Our goal here is a lattice parameter a of 5.433 Å for Ge (diamond), within 0.010 Å. We vary the share of Ge replaced by Si and calculate each setting with PBEsol in the unnamed plane-wave code. The settings we can actually compute are 0, 37.5, 62.5, 87.5 and 100 %, and that is the full list.

At 0 %, our first calculation gives 5.676 Å. Starting at an end of the range, we get a value that is too high. That leaves one direction to search in. 62.5 % comes next and gives 5.513 Å. If we draw a straight line through the last two points, it reaches the target near 93 %. We run the closest available setting, 87.5 %, and get 5.459 Å. A straight line through the last two runs hits the target at about 100 %. The nearest setting we can use is 100 %, and it gives 5.434 Å. That is within the tolerance, so we stop here after four runs.